# Search among crystals that contain barium for a wanted volume per atom

The task was to find which of 10 crystals that contain barium had a volume per atom of 35.89 Å³, within 0.90 Å³. The volume per atom was calculated with PET-OMat-S in UPET for one candidate at a time. Before the search, the mean atomic mass of every candidate was already known. The values are listed here.

| candidate | mean atomic mass (u) |
|---|---|
| Ba3MgNb2O9 (P-3m1) | 51.07 |
| BaNbCrPbO6 (F-43m) | 58.54 |
| Ba2CaReS6 (I4/m) | 69.33 |
| Ba2CuTeO2 (P4/mmm) | 82.97 |
| BaZrP2O8 (P-3m1) | 34.87 |
| BaSrMgReO6 (F-43m) | 53.15 |
| Ba2FeTe3 (P-6) | 118.88 |
| BaPbO3 (P6_3/mmc) | 78.51 |
| Ba2ZnWO6 (Fm-3m) | 61.99 |
| K2BaSi4 (Ima2) | 46.84 |

For crystals that contain barium, earlier results had shown that the mean atomic mass and the volume per atom mostly rose together, with a higher mean atomic mass giving a larger volume per atom. We relied on this when choosing.

1. The first candidate was BaZrP2O8, whose volume per atom came out at 15.64 Å³.
2. Since the value was too low, the next candidate had a higher mean atomic mass. This was BaPbO3, with a mean atomic mass of 78.51 u, and it gave 18.37 Å³.
3. The value fell short of the target, so the search turned to a crystal with a higher mean atomic mass, Ba2FeTe3 at 118.88 u. The result was 50.27 Å³.
4. The result was above the target, and we moved to a lower mean atomic mass with Ba2CuTeO2 (82.97 u), which gave 22.84 Å³.

No crystal was found. The guiding rule, together with the values obtained so far, narrowed the expected mean atomic mass to the range from 82.97 u to 118.88 u, yet no candidate left untried lay within it. The nearest value came from Ba2CuTeO2, which gave 22.84 Å³.